# Transverse strain of Cu3N (ReO3 type) and the strain along [001] under uniaxial stress required for a given value

At what strain along [001] under uniaxial stress does the transverse strain of Cu3N (ReO3 type) reach -0.088 %, within 0.020 %? Calculations with rev-vdW-DF2 in CP2K 2026.2 are used to answer this. The settings open to calculation are restricted to -1, -0.5, +0.5 and +1 %.

Starting at -0.5 %, one obtains 0.092 %. Given that a crystal that is stretched in one direction usually shrinks across it, a value that is too high points towards +0.5 %. The run at that setting gives -0.079 %. That result lies within the tolerance, and the search is complete.